### Selecting a crystal from crystals that contain barium by its minimum direct gap

In this section I try to find which of 11 crystals that contain barium has a minimum direct gap of 3.2 eV to within 0.1 eV, calculating the minimum direct gap of one candidate after another with rSCAN in VASP. All calculations were done on structures that had previously been relaxed with PBEsol. The table below lists the known mean atomic mass of all the candidates.

| candidate | mean atomic mass (u) |
|---|---|
| Ba2MgI2Cl4 (I4/mmm) | 77.17 |
| Ba2ZrSnO6 (P4/mmm) | 58.06 |
| Ba3Nb2PbO9 (P6_3/mmc) | 63.27 |
| Ba4GeTe4Se (R3m) | 121.13 |
| Ba3SrNb2O9 (P6_3/mmc) | 55.29 |
| BaSi2 (P4_132) | 64.50 |
| RbBaI3 (Pnma) | 120.70 |
| Ba3CaNb2O9 (P6_3/mmc) | 52.12 |
| BaCaZr2O6 (Pmm2) | 45.59 |
| Ba2ZnSb2 (Ibam) | 116.71 |
| BaCO3 (Pnma) | 39.47 |

Previous results for crystals that contain barium reveal a tendency for a higher mean atomic mass to accompany a smaller minimum direct gap, and the candidates were chosen with this in mind.

1. Starting with BaSi2, the minimum direct gap comes out as 0.2 eV.
2. Since the result is too low, I chose a crystal with a lower mean atomic mass next, namely BaCO3 (39.47 u), and it gives 4.9 eV.
3. The last two results give a straight line that reaches the target at a mean atomic mass of roughly 48.52 u, and BaCaZr2O6, whose mean atomic mass of 45.59 u is nearest among those left, gives 4.1 eV.
4. A linear estimate from the last two results places the target near a mean atomic mass of 52.48 u. Among the candidates left, Ba3CaNb2O9 is closest at 52.12 u, and its result is 3.7 eV.
5. According to a straight line through the last two results, a mean atomic mass of about 60.28 u should meet the target. The closest of the remaining crystals is Ba2ZrSnO6, with 58.06 u, which gives 3.2 eV.

That is within the tolerance, which identifies this crystal as the one being searched for.